# A screen of crystals of three elements by longitudinal speed of sound

This part of the data set asks which of 12 crystals of three elements has a longitudinal speed of sound of 6.97 km/s, within 0.10 km/s. The longitudinal speed of sound is calculated for one candidate at a time with rigid-ion Morse in LAMMPS 22 Jul 2025.

The table below lists the volume per atom of each candidate, taken from earlier calculations.

\begin{tabular}{lr}
\hline
candidate & volume per atom (Å³) \\
\hline
Sr2SiO4 (I4/mmm) & 12.49 \\
Mg5CoO6 (P3m1) & 12.05 \\
BaLi2O2 (I4\_1/amd) & 16.27 \\
Si3Sn2O10 (Imm2) & 27.57 \\
Mg3ZnO4 (P3m1) & 11.95 \\
Al2SnO5 (Pnma) & 11.35 \\
ZrGeO4 (Pmn2\_1) & 11.08 \\
GeSn3O8 (P2/m) & 11.29 \\
ZrZnO3 (R-3) & 11.72 \\
Mg2Zn3O5 (I-4m2) & 11.84 \\
ZnSiO3 (Pnma) & 8.56 \\
TiSiO4 (Cmmm) & 9.37 \\
\hline
\end{tabular}

Within crystals of three elements, previous results show an opposite trend between the two properties: as the volume per atom increases, the longitudinal speed of sound mostly decreases. The next candidate is chosen with this in mind.

The search starts with BaLi2O2, whose longitudinal speed of sound turns out to be 4.49 km/s. That is below the target. The next candidate therefore has a smaller volume per atom: TiSiO4, at 9.37 Å³, which gives 10.31 km/s. By a linear estimate from the last two results, the target corresponds to a volume per atom near 13.33 Å³. The closest remaining candidate is Sr2SiO4 (12.49 Å³), which yields 6.35 km/s. The last result is too low, so a crystal with a smaller volume per atom is next: ZrGeO4, whose volume per atom is 11.08 Å³. It gives 8.70 km/s. Drawing a straight line through the last two points gives a volume per atom of roughly 12.12 Å³ for the target, and the nearest remaining candidate, Mg5CoO6 (12.05 Å³), yields 7.00 km/s. This crystal fits the search, and no further candidates are needed.